Which of 9 crystals with the cubic perovskite structure has a refractive index of 1.52, within 0.04? Calculations with PBE in Quantum ESPRESSO 7.5, one candidate at a time, can find out.

Earlier calculations already give the band gap of each candidate, as the table shows.

<table>
<tr><th>candidate</th><th>band gap (eV)</th></tr>
<tr><td>SiPbO3</td><td>1.324</td></tr>
<tr><td>TaAgO3</td><td>1.728</td></tr>
<tr><td>NaZnF3</td><td>3.423</td></tr>
<tr><td>CsHgF3</td><td>0.556</td></tr>
<tr><td>PbZrO3</td><td>2.341</td></tr>
<tr><td>CaZrO3</td><td>3.324</td></tr>
<tr><td>CsMgF3</td><td>6.712</td></tr>
<tr><td>KMgF3</td><td>6.966</td></tr>
<tr><td>KTaO3</td><td>2.158</td></tr>
</table>

Previous results offer a hint for crystals with the cubic perovskite structure: where the band gap is larger, the refractive index is mostly lower. First up is SiPbO3, with a result of 2.43. Too high, then. Next is CsMgF3, whose band gap of 6.712 eV is larger, and it yields 1.56. This is the crystal the search was looking for, found after two runs.